The aim here is to find, among 9 crystals of three elements, one with a minimum direct gap of 1.775 eV to within 0.050 eV. Each candidate gets its own PBE+D4 calculation in CP2K, one after the other. The crystal structures were relaxed beforehand with PBE.

Here is the mean atomic mass of each candidate, which we already know:

```
candidate	structure	mean atomic mass (u)
AgAsO3	C2/c	46.2
Cu7AuO4	C2/m	58.8
AlGa4P5	Imm2	46.1
Al2CS	R3m	24.5
Al5As3P2	R3m	42.2
MgZn5O6	P31m	37.3
Li2CO3	C2/m	12.3
Zn7CdTe8	R3m	99.4
Rb3AuO2	R-3c	80.9
```

In earlier results for crystals of three elements, those with a higher mean atomic mass have tended to show a smaller minimum direct gap, and we use that to choose the next candidate.

We began with AgAsO3, whose minimum direct gap comes out at 0.986 eV.

To bring the value up to the target, we chose a crystal with a lower mean atomic mass, namely Al2CS at 24.5 u. The result is 1.828 eV.

The value is too high, so we went for Al5As3P2, which has a higher mean atomic mass of 42.2 u. It gives 2.023 eV.

The result for Al5As3P2 moved away from the target, against the rule of thumb, so the mean atomic mass is not all that matters. We carry on with the search. To bring the value down to the target, we chose a crystal with a higher mean atomic mass, namely AlGa4P5 at 46.1 u. The result is 1.782 eV.

This crystal meets the target of 1.775 eV, which completes the search.